Task: among 10 crystals of space group Pmm2, find one with a Young's modulus of 95.6 GPa (tolerance 2.0 GPa). Method: LDA, in SIESTA, one candidate per run. The formation energy of each candidate is known from earlier calculations:

```
candidate,formation energy (eV/atom)
WMo3Te8,-0.200
CuAg2Sn,0.049
Mg3CdTe3Se,-0.768
AlGaBiP,-0.107
MgSn3O4,-1.774
AlGaPN,-0.695
AlGaSbP,-0.250
Mg3AsP,-0.561
Mg2ZnHgTe3S,-0.617
Mg3CdTe2SeS,-0.922
```

The choice is guided by earlier results for crystals of space group Pmm2, in which those with a higher formation energy mostly also have a higher Young's modulus.

The first candidate is Mg3CdTe2SeS. Its Young's modulus: 38.0 GPa.

Too low, so a crystal with a higher formation energy is next: WMo3Te8, with formation energy -0.200 eV/atom. It gives 95.3 GPa.

This meets the target of 95.6 GPa, so the search ends with this crystal.